**How to set the biaxial strain in the (010) plane so that CuAu2Sn3 (Cm) reaches a chosen density**

The question is at which biaxial strain in the (010) plane the density of CuAu2Sn3 (Cm) reaches 10.742 g/cm³, within 0.010 g/cm³. I answered it with PBEsol calculations in VASP 6.6.1. The settings available are -3, -2, -1 and 0 %. No other values can be run.

The run at 0 % is the starting point, and it yields 10.653 g/cm³.

At this point the result is too low. The physics helps here: stretching a crystal usually lowers its density. So −2 % is the sensible next step, and it returns 10.831 g/cm³.

From the last two results, a straight line hits the target at roughly −1.0 %. The nearest setting, −1 %, gives 10.737 g/cm³.

That is within the tolerance, so the search stops here.